## Tuning of the minimum direct gap of CdTe (zinc blende) by thickness of a film with (110) faces

The thickness of a film with (110) faces at which the minimum direct gap of CdTe (zinc blende) reaches 2.6 eV within 0.1 eV is sought. It is determined by GLLB-SC calculations with GPAW 26.7.0. The calculations were based on structures previously relaxed with PBEsol. Results can be obtained at 6.9, 11.5, 16.1 and 20.6 Å and at no intermediate or additional settings.

At 11.5 Å, a value of 2.3 eV is obtained. The value is too low. To find which way to go, a run at 6.9 Å is made, giving 2.7 eV. With this, 2.6 eV is matched within the tolerance after two runs, and the search is closed.